The task is to find the biaxial strain in the (0001) plane at which PtO2 (CdI2 type) has a mean nearest-neighbour distance of 2.0365 Å, within 0.0010 Å. Calculations with PET-MAD-S 1.6+D3(BJ), run in UPET, provide the answer. The available runs cover 0, +1.2, +2.4 and +3.6 % and nothing in between.

A first run at 0 % returns 2.0288 Å.

It is known that stretching a crystal usually moves its atoms apart. With the current value too low, the search moves to +1.2 % and obtains 2.0366 Å.

With the target reached within the tolerance, no further runs are needed. In total the search took two runs.